The question here is which of 9 crystals that contain aluminium reaches a minimum direct gap of 1.8 eV, within 0.2 eV. Candidates are calculated one after the other with revPBE, using ABINIT. The crystal structures had been relaxed with PBEsol before these calculations were made.

The following table shows the mean atomic mass of all candidates, known in advance.

```
candidate         mean atomic mass (u)
Al2SiO5 (P-1)                       20
AlGaInP3 (P3m1)                     51
Al3AsP2 (Imm2)                      36
Al8Sb4AsP3 (R3m)                    54
ScAlInN3 (P3m1)                     38
Al2SiO5 (C2/c)                      20
Al2GaN3 (P3m1)                      28
AlGa5P6 (P3m1)                      47
AlGaInN3 (P3m1)                     42
```

Among crystals that contain aluminium, earlier results suggest that the minimum direct gap mostly falls as the mean atomic mass rises. The search uses this to choose the next candidate.

For the first candidate, Al8Sb4AsP3, the calculation gives 0.5 eV. Too low, so the next choice is AlGa5P6, whose mean atomic mass is lower (47 u). The result is 1.8 eV. This is the crystal that was looked for, found after two runs.